Using r2SCAN in the unnamed code, we searched among 12 crystals of two elements for one whose density is 5.89 g/cm³, allowing a deviation of 0.10 g/cm³, and calculated the candidates one by one.

The table below gives the mean atomic mass of each candidate, which was known before the search began.

| candidate | mean atomic mass (u) |
|---|---|
| B6As (Pm-3m) | 20.0 |
| Al2Cu (P4/mmm) | 39.2 |
| BeBr2 (P4_2/mnm) | 56.3 |
| TiTe2 (rutile) | 101.0 |
| BC5 (P3m1) | 11.8 |
| BaS (P6_3/mmc) | 84.7 |
| Pd3Os (Cu3Au type) | 127.4 |
| MgO (Ibam) | 20.2 |
| AlNi (zinc blende) | 42.8 |
| AlSn (WC type) | 72.8 |
| CaO (R3m) | 28.0 |
| Li2O (antifluorite) | 10.0 |

Among crystals of two elements, a higher mean atomic mass has generally gone together with a higher density in earlier results, so the search was steered accordingly.

The first candidate was AlNi, whose density came out as 3.80 g/cm³. That was lower than wanted, so the search continued with AlSn, which has a higher mean atomic mass at 72.8 u. Its result was 4.88 g/cm³. The last two results, joined by a straight line, suggest a mean atomic mass of about 100.9 u. The nearest remaining candidate is TiTe2 (101.0 u), for which we found 5.86 g/cm³. This is the crystal that was sought, so the search ended here after three runs.